This entry searches for the pressure at which the lattice parameter b of CuIrWMo (Pmm2) is 4.28 Å, allowing 0.01 Å. PBEsol calculations in Quantum ESPRESSO supply the values. For reference, the settings that can be run are 0, 5, 10 and 20 GPa. Values in between cannot be computed directly.

Starting at 0 GPa, the calculation gives 4.35 Å.

The value so far is too high. Since pressure usually shortens the lattice parameters, the next run moves to 5 GPa, which gives 4.33 Å.

The straight line through the two latest points crosses the target at roughly 17.5 GPa. At 20 GPa, the nearest setting, the value is 4.28 Å.

The target of 4.28 Å is now met within the tolerance, so the search ends after three runs.